## Finding the right strain along [001] under uniaxial stress for a target volume per atom in SnO2 (rutile)

Using PBE in VASP, I looked for the strain along [001] under uniaxial stress at which the volume per atom of SnO2 (rutile) equals 12.642 Å³ to within 0.005 Å³. Only the following settings could be computed: -1.5, -0.75, 0, +0.75 and +1.5 %.

My first run, at −1.5 %, gives 12.566 Å³. So far the value was too low. It is well established that stretching a crystal usually gives it more volume, so the next setting to try was 0 %, and it gave 12.618 Å³. By a straight line through the last two points, the target should lie around +0.69 %. At +0.75 %, the nearest setting, the result is 12.643 Å³. That result lies within the tolerance, so three runs were all it took.

The table below lists every run I have just described, in the order in which I carried them out.

\begin{tabular}{lr}
\hline
strain (\%) & volume per atom (Å³) \\
\hline
-1.5 & 12.566 \\
0 & 12.618 \\
0.75 & 12.643 \\
\hline
\end{tabular}